Which of 15 magnesium-doped crystals that contain oxygen reaches a change in volume per atom of −1.3 %, within 0.2 %? To answer this, I computed the change in volume per atom of one candidate at a time with PET-OMat-S in UPET.

The distance to the site's neighbours of every candidate is known from earlier calculations and is given in the following table.

| candidate | crystal structure | defect | mean distance to neighbours (Å) |
|---|---|---|---|
| Li2NbCo3O8 | R-3m | Mg-doped, cell of 28 atoms | 2.0756 |
| LiNbO3 | R-3 | Mg-doped, cell of 40 atoms | 2.1445 |
| Zn2In2CdO6 | R3m | Mg-doped, cell of 44 atoms | 2.0709 |
| WO3 | P4/nmm | Mg-doped, cell of 32 atoms | 2.0029 |
| LiTaO3 | R3c | Mg-doped, cell of 40 atoms | 2.1124 |
| VAg3O4 | C2/c | Mg-doped, cell of 32 atoms | 2.0554 |
| Li2TaNbO6 | R3 | Mg-doped, cell of 40 atoms | 2.1100 |
| SrTiO3 | I4/mcm | Mg-doped, cell of 40 atoms | 2.7296 |
| Ti3NiO6 | R3 | Mg-doped, cell of 40 atoms | 2.1128 |
| ZnSnO3 | R32 | Mg-doped, cell of 40 atoms | 2.1437 |
| LuAlGa2O6 | R3 | Mg-doped, cell of 40 atoms | 2.0794 |
| Al2SiO5 | P-1 | Mg-doped, cell of 32 atoms | 2.0521 |
| ScAlGa2O6 | R3 | Mg-doped, cell of 40 atoms | 2.0973 |
| Li6BrClO2 | P4/mmm | Mg-doped, cell of 30 atoms | 1.9691 |
| Zn3AlGaO6 | R3m | Mg-doped, cell of 44 atoms | 1.9913 |

Earlier results for magnesium-doped crystals that contain oxygen show that those with a larger distance to the site's neighbours mostly have a smaller change in volume per atom. I used this trend to guide the choice of candidates. The first candidate was Mg-doped LuAlGa2O6, for which I obtained a change in volume per atom of 1.8 %. The result lies above the target, which calls for a larger distance to the site's neighbours. I took Mg-doped SrTiO3, at 2.7296 Å, and its calculation gave −1.7 %. That is too low. Moving to a smaller distance to the site's neighbours, I calculated Mg-doped LiNbO3, whose distance to the site's neighbours is 2.1445 Å, and found −1.3 %. The crystal thus meets the criterion, and the search was complete after three runs.